# Which pressure gives ZnCdSeS (P3m1) the right density

At which pressure does ZnCdSeS (P3m1) reach a density of 5.30 g/cm³, within 0.02 g/cm³? We answer that by running PBEsol calculations in GPAW. Keep in mind that the choices are 0, 2, 4 and 6 GPa. We can't do a run at any other setting.

The first run, at 0 GPa, gives 5.13 g/cm³.

The value so far is too low, and we know that pressure raises the density. That points us to 4 GPa, which gives 5.44 g/cm³.

A linear estimate based on the last two runs says about 2.2 GPa. The nearest setting we have is 2 GPa, giving 5.29 g/cm³.

This is close enough to 5.30 g/cm³, within the tolerance, so the search is done after three runs.

For reference, this is the full list of runs, kept in the order we ran them.

| pressure (GPa) | density (g/cm³) |
|---|---|
| 0 | 5.13 |
| 4 | 5.44 |
| 2 | 5.29 |